The task: find the strain along [010] under uniaxial stress at which Al8In2Sb5P5 (Cm) has a band gap of 0.636 eV, to within 0.009 eV. Each run is a PBE+D3 calculation in GPAW. Before these calculations, the structures had been relaxed with a different method, r2SCAN. Only the settings 0, +1.5, +3 and +4.5 % are available for runs.

The first run, at 0 %, gives 0.530 eV. The first result, taken at an end of the range, was too low. That leaves settings on one side only, so we go on with +1.5 %, which yields 0.617 eV. The step helped but was too short. Continuing to +3 % gives 0.662 eV. The target of 0.636 eV lies between the results for +1.5 % and +3 %, yet both miss the tolerance. We therefore report +1.5 %, the closer one, with 0.617 eV. Drawing a line between the two results, we would reach the target near +2.1 %.